Here we have 11 gallium vacancies in crystals that contain arsenic, and we want the one whose defect formation energy is 2.7 eV, give or take 0.1 eV. The defect formation energy of each candidate gets calculated with r2SCAN in the unnamed plane-wave code, one after the other.

From earlier calculations we already know the outward shift of the neighbours of each candidate:

| candidate | crystal structure | defect | mean outward shift of neighbours (Å) |
|---|---|---|---|
| AlGaBAs3 | P3m1 | Ga vacancy, cell of 23 atoms | -0.181 |
| GaInAs2 | Amm2 | Ga vacancy (site 2 of 2), cell of 31 atoms | -0.154 |
| Ga4AsP3 | Amm2 | Ga vacancy (next to 4 P), cell of 31 atoms | -0.032 |
| Ga3InAs4 | Amm2 | Ga vacancy (site 2 of 2), cell of 31 atoms | -0.149 |
| Ga3In3SbAs5 | P3m1 | Ga vacancy (site 2 of 3), cell of 35 atoms | -0.511 |
| Al5Ga3AsP7 | R3m | Ga vacancy (site 2 of 3), cell of 47 atoms | -0.096 |
| GaInAsP | Pmm2 | Ga vacancy (site 2 of 3), cell of 23 atoms | -0.062 |
| Ga3AsP2 | P3m1 | Ga vacancy (next to 4 P), cell of 23 atoms | -0.026 |
| Ga3InSb3As | Amm2 | Ga vacancy (next to 2 As and 2 Sb), cell of 31 atoms | -0.126 |
| Ga6As3P2N | Cm | Ga vacancy (site 2 of 6), cell of 35 atoms | 0.367 |
| Ga3As2P | I-4m2 | Ga vacancy (next to 2 As and 2 P), cell of 29 atoms | -0.162 |

We can lean on earlier results here. For gallium vacancies in crystals that contain arsenic, a larger outward shift of the neighbours mostly comes with a higher defect formation energy.

1. Our first calculation is for the Ga vacancy in Ga3As2P, which comes to 4.2 eV.
2. The value is too high. A crystal with a smaller outward shift of the neighbours is taken next, the Ga vacancy in Ga3In3SbAs5 (-0.511 Å), and gives 1.4 eV.
3. The result lies below the target. The next candidate therefore has a larger outward shift of the neighbours, namely the Ga vacancy in AlGaBAs3 at -0.181 Å, and gives 3.1 eV.

So this is where the search ends up after three runs. From the results so far and the rule we used to steer it, the crystal we want should have an outward shift of the neighbours between -0.511 Å and -0.181 Å, with 2.7 eV as the goal. None of the candidates we haven't tried yet falls inside that range. The closest result was for the Ga vacancy in AlGaBAs3, at 3.1 eV.